For HfTi3Si4 (Pm), the biaxial strain in the (001) plane giving a density of 5.727 g/cm³ (within 0.010 g/cm³) is determined by a series of PET-OMat-S runs in UPET. No settings other than -1.2, 0, +1.2 and +2.4 % were considered in the runs.

The search is started at +2.4 %, which gives 5.645 g/cm³. The result is too low, and stretching a crystal usually lowers its density. The next setting is therefore +1.2 %, for which 5.723 g/cm³ is obtained. The target is thus met within the tolerance after two runs.